## Controlling the volume per atom of Ca3SnO (Pm-3m) with the biaxial strain in the (001) plane

Runs with PBE in GPAW 26.7.0 were used to locate the biaxial strain in the (001) plane at which the volume per atom of Ca3SnO (Pm-3m) equals 22.839 Å³ to within 0.050 Å³. The set of possible settings is fixed: -1.5, -0.75, 0, +0.75 and +1.5 %.

At +0.75 %, the first calculation gives 23.054 Å³. So far the value is too high. The next setting follows from the fact that stretching a crystal usually gives it more volume, which points to 0 %. Its result is 22.819 Å³. With this result inside the tolerance, the search is complete after two runs.